# Search over biaxial strain in the (0001) plane for a target mean nearest-neighbour distance in AlGaAsN (P3m1)

The question is at which biaxial strain in the (0001) plane the mean nearest-neighbour distance of AlGaAsN (P3m1) reaches 2.112 Å, within 0.001 Å. Calculations with PBE in VASP answer it. Runs are available only at -2, -1, 0, +1 and +2 %.

The first setting is -2 %. It gives 2.093 Å. So far the result is too low. Because stretching a crystal usually moves its atoms apart, the search moved to -1 %. That run gave 2.098 Å.

From a straight line through the last two runs, the target lies at about +1.8 %. At +2 %, the nearest setting, the result is 2.112 Å. No further runs are needed. The tolerance is met.